This page tracks a search: what biaxial strain in the (0001) plane brings the net spin moment per atom of Ti2TaCo8W (R3m) to 0.170 μB, to within 0.006 μB? The calculations use PBE in VASP. We pick the answer from -1, 0, +1 and +2 %, because those are the only settings we can run.

We start at +2 % and get 0.259 μB. Our first run sits at an extreme setting, and its value comes out too high. Only settings on one side remain, so we try 0 % next, which gives 0.185 μB.

We keep going the same way and try -1 %, which gives 0.157 μB. Our runs at -1 % and 0 % enclose 0.170 μB, but both miss it by more than the tolerance, and no setting lies between them. We therefore report -1 % as the closest, with 0.157 μB. A linear estimate places 0.170 μB at about -0.5 %.